**Picking a crystal by its band gap from films that contain nitrogen**

Suppose we need a band gap of 2.4 eV, within 0.1 eV, and have 11 films that contain nitrogen to choose from. Using PBEsol in the unnamed plane-wave code, we calculate the band gap of one candidate after another. From earlier calculations we already know the mean nearest-neighbour distance for each candidate:

```
candidate         crystal structure    film  mean nearest-neighbour distance (Å)
InAlN2(11-20)                  R-3m   6.2 Å                               1.9708
Si2CN4(010)                  P2_1/m   5.5 Å                               1.4855
GaAlN2(11-20)                   R3m   7.8 Å                               1.8584
Ta2N(10-10)                   P-31m  18.2 Å                               2.1130
TaNbN2(11-20)                 P-6m2   5.9 Å                               2.0583
Al3GaP2N2(11-20)               P3m1   8.7 Å                               2.0356
ScAlIn2N4(010)                   Cm   6.8 Å                               1.9543
Li5NCl2(11-20)                 R-3m   9.0 Å                               2.1112
Ga5AsP3N(100)                  Imm2   5.6 Å                               2.2303
Ti5NbN6(100)                   C2/m   4.5 Å                               2.0488
SiGeN2O(100)                   P2_1  19.2 Å                               1.6902
```

We can use a trend from earlier results: in films that contain nitrogen, a larger mean nearest-neighbour distance usually comes with a smaller band gap. The first candidate is InAlN2(11-20), with a band gap of 0.0 eV. This lies below the target. A crystal with a smaller mean nearest-neighbour distance comes next, namely Si2CN4(010) (1.4855 Å), and the result is 2.4 eV. That matches 2.4 eV closely enough, and we have found our crystal.